Which of the crystals of space group Cm has the wanted effective hole mass

Among 8 crystals of space group Cm, one with an effective hole mass of 0.36 mₑ is wanted. Results within 0.01 mₑ count as a match. The effective hole mass comes from PBEsol+D3 calculations in SIESTA 5.4.2, done for one candidate after another. The table below lists the band gap of each candidate. These values come from earlier calculations.

```
candidate	band gap (eV)
In8SeS7	0.43
AlGa4As4P	1.08
Zn4S3O	0.84
Al6PN5	0.67
Mg3Cd4Te6Se	1.43
In3Se2S	0.37
Ga6SbAs2P3	0.46
Al6SbAs2P3	0.62
```

We use a trend to guide the search. For crystals of space group Cm, earlier results link a larger band gap to a larger effective hole mass in most cases.

I started with In8SeS7. The calculation gives 0.26 mₑ.

The result falls short of the target. The next crystal needs a larger band gap. Zn4S3O fits this with 0.84 eV. Its result is 0.40 mₑ.

The last two results define a straight line. On this line, the target lies at a band gap of about 0.72 eV. The next candidate is Al6PN5, with 0.67 eV. It gives 0.37 mₑ.

The target of 0.36 mₑ is met within the tolerance. The search over crystals took three runs.